**Control of density in Ga3InSbP3 (Pmm2) by strain along [100] under uniaxial stress**

Calculations with PBE in VASP 6.6.1 are used to find the strain along [100] under uniaxial stress that brings the density of Ga3InSbP3 (Pmm2) to 4.67 g/cm³ within 0.01 g/cm³. Only the following settings can be evaluated: -2.4, -1.2, 0, +1.2 and +2.4 %.

An initial run is made at 0 % and gives 4.63 g/cm³. The value so far is too low. Since stretching a crystal usually lowers its density, the next run uses -1.2 %, which gives 4.66 g/cm³. This meets the tolerance, and the search is complete after two runs.